### Mean nearest-neighbour distance of Cs2ZrZn3F12 (R-3m) versus biaxial strain in the (0001) plane: search for a target value

Runs with LDA in CP2K determine at which biaxial strain in the (0001) plane the mean nearest-neighbour distance of Cs2ZrZn3F12 (R-3m) comes to 2.1180 Å, within 0.0020 Å. The available settings are limited to 0, +1.2, +2.4 and +3.6 %.

A first run at 0 % gives 2.0804 Å. The value so far is too low. Since stretching a crystal usually moves its atoms apart, the next setting is +1.2 %, which gives 2.0915 Å. Fitting a straight line to the last two runs puts the target near +4.1 %. At +3.6 %, the nearest available setting, the result is 2.1168 Å. The target of 2.1180 Å is reached at +3.6 %, with 2.1168 Å, after three runs.